## Finding the biaxial strain in the (001) plane that gives NbAlO4 (C2/m) a chosen band gap

Our task is to find the biaxial strain in the (001) plane at which NbAlO4 (C2/m) has a band gap of 3.491 eV, within 0.006 eV. Calculations with LDA, run in SIESTA, will answer it. Before these calculations, the structures were relaxed with a different method, PBE. The choice is restricted to -4.5, -3, -1.5 and 0 %, since these are the only settings at which a run can be made.

The first run, at 0 %, gives 3.450 eV. An extreme setting was used first, and it produced a value below what we want. The search can only go one way from there. The next run, with -3 %, gives 3.530 eV. By a straight-line estimate from the two latest runs, we need about -1.5 %. The closest setting is -1.5 %, which gives 3.487 eV. This result lies within the tolerance, which completes the search.